We search 12 crystals that contain germanium for a mean nearest-neighbour distance of 1.8695 Å, allowing 0.0300 Å either way. One candidate at a time, the mean nearest-neighbour distance is calculated with r2SCAN in VASP.

Here is the mean atomic mass of each candidate, known before the search begins.

<table>
<tr><th>candidate</th><th>structure</th><th>mean atomic mass (u)</th></tr>
<tr><td>Ba4Ge2Te3Se4S</td><td>Pm</td><td>101.81</td></tr>
<tr><td>Ta5Ge3</td><td>I4/mcm</td><td>140.33</td></tr>
<tr><td>BaRh2Ge2</td><td>I4/mmm</td><td>97.68</td></tr>
<tr><td>Ge3Sn2Pb4C3</td><td>P3m1</td><td>110.01</td></tr>
<tr><td>Ge3PbO8</td><td>C2/m</td><td>46.09</td></tr>
<tr><td>Ge2SnN4</td><td>P2_1/m</td><td>45.71</td></tr>
<tr><td>Si3Ge2</td><td>R-3m</td><td>45.90</td></tr>
<tr><td>Pd3Pt2IrGe3</td><td>Pm</td><td>124.39</td></tr>
<tr><td>HfGe2Sn</td><td>R3m</td><td>110.61</td></tr>
<tr><td>Hg2GeSnSb3P</td><td>P1</td><td>123.60</td></tr>
<tr><td>Nb5Ge2SnC2</td><td>R3m</td><td>75.25</td></tr>
<tr><td>SiGe4Sn</td><td>P2_1</td><td>72.89</td></tr>
</table>

Earlier results for crystals that contain germanium show that those with a higher mean atomic mass mostly have a larger mean nearest-neighbour distance as well. We use this to guide the choice among the candidates.

Our first calculation is for Ge3PbO8, with a result of 1.9134 Å. The result is above the target. We therefore move to a lower mean atomic mass and try Ge2SnN4 (45.71 u), which gives 1.8638 Å. So this crystal is the one we were searching for, and we can stop here.